**Tuning the linear thermal expansion coefficient at 300 K of Ir (fcc) by pressure**

At which pressure does the linear thermal expansion coefficient at 300 K of Ir (fcc) reach 5.7 ×10⁻⁶/K, within 0.1 ×10⁻⁶/K? Calculations with PBEsol in VASP answer the question. Calculations are available only at 0, 4, 8 and 12 GPa.

A first run at 0 GPa yields 6.1 ×10⁻⁶/K.

At the first setting, which lies at the edge of the range, the value was too high. The search continues on the only side left, with 8 GPa, and the result is 5.4 ×10⁻⁶/K.

A straight line through the last two runs reaches the target at about 4.6 GPa. The nearest available setting is 4 GPa, which gives 5.7 ×10⁻⁶/K.

That is close enough to the target of 5.7 ×10⁻⁶/K, and the search stops here.

Each of the runs described so far appears in the table below, in the order in which it was carried out.

```
pressure (GPa)	linear thermal expansion at 300 K (×10⁻⁶/K)
0	6.1
8	5.4
4	5.7
```